## Finding the pressure that gives Ni3Cu (Cu3Au type) the wanted mean nearest-neighbour distance

We want to find the pressure at which Ni3Cu (Cu3Au type) has a mean nearest-neighbour distance of 2.4401 Å, give or take 0.0010 Å. To find it, we run PBEsol in the unnamed code. The set of possible runs is limited to 0, 2, 4, 6 and 8 GPa.

We start at 0 GPa and get 2.4643 Å. The value so far is too high. We know that pressure usually brings the atoms closer together, so the next setting should lie on the side that corrects this. That points to 2 GPa, which gives 2.4567 Å.

Using a straight line through the two latest runs, we'd expect the target at about 6.4 GPa. We run the nearest setting, 6 GPa, and get 2.4428 Å. That step went the right way, but not far enough, so we go further, to 8 GPa. It gives 2.4362 Å. The search stops with no setting found. The two neighbours 6 GPa and 8 GPa bracket the target, 2.4401 Å, but both results are outside the tolerance. We report 6 GPa as the closest, at 2.4428 Å, and note that a straight line between the two results reaches the target at about 6.8 GPa.